For Zr6CN3 (R3), the strain along [0001] under uniaxial stress giving a volume per atom of 14.71 Å³, with a tolerance of 0.01 Å³, was searched for. The calculations were carried out at the PET-MAD-S 1.6 level using UPET. Calculations can be performed only at the following settings: 0, +0.75, +1.5 and +2.25 %.

Initially, +1.5 % was used, and 14.82 Å³ was obtained. So far the result is too high. It is known that stretching a crystal usually gives it more volume. Accordingly, 0 % is chosen as the next setting, and 14.71 Å³ is obtained. The tolerance is met, and the search is concluded with two runs in total.